### Screening of crystals of space group P-43m that contain sulfur for a target band gap

Which of 10 crystals of space group P-43m that contain sulfur has a band gap of 2.525 eV, within 0.080 eV? The band gap is calculated with LDA in FLEUR, one candidate at a time. Structural relaxation was carried out in advance with PBEsol. Each candidate is listed with its mean atomic mass, which is known beforehand.

| candidate | mean atomic mass (u) |
|---|---|
| K4SnS4 | 45 |
| Mg3CdS4 | 39 |
| MgZn3S4 | 44 |
| Cd3HgS4 | 83 |
| TaCu3S4 | 62 |
| CdHg3S4 | 105 |
| Be4TeS3 | 32 |
| Be4Te3S | 56 |
| NbCu3S4 | 51 |
| Mg3ZnS4 | 33 |

Earlier results for crystals of space group P-43m that contain sulfur show that a higher mean atomic mass mostly goes with a smaller band gap. This is used to guide the choice of candidates.

The first candidate is TaCu3S4, and its band gap comes out as 1.853 eV.

As the value lies below the target, MgZn3S4 is selected, having a lower mean atomic mass of 44 u. It gives 2.186 eV.

The value falls short of the target. Next, Mg3ZnS4 is chosen for its lower mean atomic mass (33 u), and 2.756 eV is obtained.

By a straight line through the last two points, the target lies near a mean atomic mass of 37 u. Mg3CdS4, with 39 u, comes closest and gives 2.497 eV.

The target, 2.525 eV, is met by this crystal, which is therefore the one sought.